### Finding a crystal with a given density among crystals that contain cobalt

The goal is a density of 6.6 g/cm³, within 0.3 g/cm³. The candidates are 13 crystals that contain cobalt. We compute them one by one using PBE in the unnamed code. The mean atomic mass is available for all candidates. Here are the values:

```
candidate,mean atomic mass (u)
NbAlCo2 (P4/mmm),59
AlCo (P2_13),43
FeCo3Si3Ge (R3),49
TaCo2 (P6_3/mmc),100
CoCu (C2/m),61
ZnCoO2 (Cm),39
TiCo2Bi (Heusler),94
CoNiSi4 (P4/nmm),38
In6Co2CuAu3 (P2/m),122
Al8CoCuRu2 (P4/mmm),45
FeCo6Pt7 (P4/mmm),127
FeCo3Ni2P4 (Pm),47
CoSbO3 (P4mm),46
```

Among crystals that contain cobalt, earlier results link the two properties. A higher mean atomic mass mostly comes with a higher density. That guides the next choice.

1. First up is AlCo, which gives 5.9 g/cm³.
2. That is too low. So we want a crystal whose mean atomic mass is higher. We take FeCo3Si3Ge, with a mean atomic mass of 49 u. It gives 7.1 g/cm³.
3. A linear estimate from the last two points says the mean atomic mass should be about 46 u. The closest remaining candidate is CoSbO3, with 46 u. Its result is 6.6 g/cm³.

This meets 6.6 g/cm³ within the tolerance. So the search has found its crystal.